This section determines the strain along [010] under uniaxial stress at which the maximum zone-centre phonon frequency without LO shift of Ca2Si (Pnma) equals 257.37 cm⁻¹ to within 0.60 cm⁻¹, using SevenNet-0+D3(BJ) calculations in SevenNet 0.13.0. The available runs are restricted to -3, -2, -1 and 0 %, and no intermediate settings can be computed.

The first run, at -2 %, gives 261.17 cm⁻¹. This exceeds the target. To establish which way the value changes, a second run is made at -3 %, with the result 263.23 cm⁻¹. A straight line through the last two runs reaches the target at about -0.2 %. The nearest available setting, 0 %, gives 251.33 cm⁻¹. As the runs at -2 % and 0 % lie on either side of the target, the setting -1 % between them is tried next and gives 257.39 cm⁻¹. The result is within the tolerance, so the search is complete after four runs.

The following table collects all runs described above, in chronological order.

| strain (%) | max. phonon at Γ, no LO shift (cm⁻¹) |
|---|---|
| -2 | 261.17 |
| -3 | 263.23 |
| 0 | 251.33 |
| -1 | 257.39 |